Among 11 crystals that contain platinum, we look for one whose mean nearest-neighbour distance equals 2.257 Å, within 0.020 Å, calculating one candidate after another with LDA in GPAW 26.7.0.

For all candidates, the mean atomic mass is available beforehand, as listed below.

| candidate | mean atomic mass (u) |
|---|---|
| NbAlCuPt (F-43m) | 94.63 |
| Mn6NiPtN2 (P4/mmm) | 61.14 |
| PtP2 (Pa-3) | 85.68 |
| ZnPt3 (Cu3Au type) | 162.66 |
| FeNi3Pt4 (P-4m2) | 126.53 |
| FePt (P4/mmm) | 125.46 |
| ScPt2Sn (Heusler) | 138.46 |
| Pt4Si3Ge5 (P-43m) | 102.31 |
| CrPt5 (Cmmm) | 171.23 |
| ZnPt (P4/mmm) | 130.23 |
| TiAgPt2 (P-6m2) | 136.47 |

Earlier results for crystals that contain platinum show that those with a higher mean atomic mass mostly have a larger mean nearest-neighbour distance. This guides the choice of the next candidate. First, we calculate CrPt5 and obtain 2.672 Å. To bring the result down toward the target, we choose a lower mean atomic mass: FePt with 125.46 u, giving 2.632 Å. Since the value is too high, the next choice is PtP2, with a lower mean atomic mass of 85.68 u. The calculation returns 2.245 Å. That identifies the crystal in question, which ends the search after three runs.